### A target electron affinity among films with (11-20) faces

Out of 12 films with (11-20) faces, we want the one with an electron affinity of 2.857 eV, within 0.100 eV. Candidates are calculated in turn with PBE0@PBE, using GPAW 26.7.0. The crystal structures were relaxed beforehand with PBE, a different method from the one used here.

For each candidate, the band gap is already known from earlier calculations, as listed here.

```json
[
  {"candidate": "NaBiF4(11-20)", "crystal structure": "R-3m", "film": "4.1 Å", "band gap (eV)": 6.680},
  {"candidate": "CdPbSeS(11-20)", "crystal structure": "R3m", "film": "4.2 Å", "band gap (eV)": 3.408},
  {"candidate": "Ga3AlAs4(11-20)", "crystal structure": "P3m1", "film": "10.1 Å", "band gap (eV)": 2.518},
  {"candidate": "AlBN2(11-20)", "crystal structure": "P3m1", "film": "7.1 Å", "band gap (eV)": 4.019},
  {"candidate": "Pb2SeS(11-20)", "crystal structure": "R-3m", "film": "8.6 Å", "band gap (eV)": 2.528},
  {"candidate": "AlGaB2N4(11-20)", "crystal structure": "P3m1", "film": "4.3 Å", "band gap (eV)": 3.534},
  {"candidate": "GaAlSb2(11-20)", "crystal structure": "P3m1", "film": "11.0 Å", "band gap (eV)": 2.039},
  {"candidate": "LaYO3(11-20)", "crystal structure": "P3m1", "film": "3.8 Å", "band gap (eV)": 5.053},
  {"candidate": "Sr2ClF3(11-20)", "crystal structure": "R3m", "film": "8.3 Å", "band gap (eV)": 7.144},
  {"candidate": "MgZnCdTe3(11-20)", "crystal structure": "P3m1", "film": "4.5 Å", "band gap (eV)": 3.763},
  {"candidate": "SrPbCl4(11-20)", "crystal structure": "–", "film": "8 Å, Pb at the surface", "band gap (eV)": 5.521},
  {"candidate": "MgSiN2(11-20)", "crystal structure": "P3m1", "film": "4.7 Å", "band gap (eV)": 3.520}
]
```

The choice follows a trend seen for films with (11-20) faces. Earlier results show that a larger band gap mostly comes with a smaller electron affinity.

The first calculation, for GaAlSb2(11-20), gives an electron affinity of 3.426 eV. Too high, which points to a larger band gap. CdPbSeS(11-20), at 3.408 eV, gives 2.827 eV. The search stops with this crystal, since it is the one we were looking for.